## Search over pressure for a target mean nearest-neighbour distance in Li3SnC2 (Imm2)

The aim is to find the pressure at which the mean nearest-neighbour distance of Li3SnC2 (Imm2) reaches 1.912 Å, within 0.002 Å. This is determined by calculations with PBE in GPAW 26.7.0. Calculations are available only at 0, 2, 4 and 8 GPa.

Starting at 0 GPa gave 1.939 Å. As the result is too high and pressure usually brings the atoms closer together, the search was moved accordingly. With 4 GPa, 1.913 Å was obtained. With this result inside the tolerance, the search was concluded after two runs.